The biaxial strain in the (0001) plane at which Cd2GeSnO6 (R3) reaches the wanted density

Our aim was to tune the biaxial strain in the (0001) plane until the density of Cd2GeSnO6 (R3) came within 0.01 g/cm³ of 6.52 g/cm³. All runs were done in MACE 0.3.16 with MACE-MPA-0. Our choice was restricted to the settings we could actually run, which were 0, +0.8, +1.6 and +2.4 %.

At 0 %, the result is 6.70 g/cm³.

Our current value is too high. From physics we expect that stretching a crystal usually lowers its density. Following that, we chose +1.6 %, and it gave 6.58 g/cm³.

A linear estimate based on the last two runs gives about +2.40 %. We ran +2.4 %, as close to that as possible, and obtained 6.52 g/cm³.

That lies within the tolerance of the target, so no more runs are needed.